This page tracks a search: what biaxial strain in the (0001) plane brings the band gap of Zn2GeSnO6 (R3) to 1.145 eV, to within 0.010 eV? The calculations use PBE in the unnamed plane-wave code. We pick the answer from -1.5, -0.75, 0, +0.75 and +1.5 %, because those are the only settings we can run.

We start at 0 % and get 1.195 eV.

Since the value is too high and one point gives no direction, we add a run at -1.5 %, which yields 1.274 eV.

From the last two runs, a linear estimate gives about +0.95 %. The nearest setting we can use is +0.75 %, and it gives 1.143 eV.

This meets the target of 1.145 eV within the tolerance, which ends the search after three runs.